Runs with PET-MAD-S 1.6 in UPET 0.3.1 were carried out on La8Te (P-62m) to find the shear strain between [11-20] and [1-100] that gives a mean nearest-neighbour distance of 3.434 Å, within 0.002 Å. Only the settings 0, +1.5, +3 and +4.5 % are available for the runs.

A first run was made at +4.5 %, giving 3.406 Å. The first run used an extreme setting and gave too low a value. The search can therefore proceed in one direction only, and +1.5 % is selected next. The result is 3.433 Å. The tolerance is met, so the search is ended here.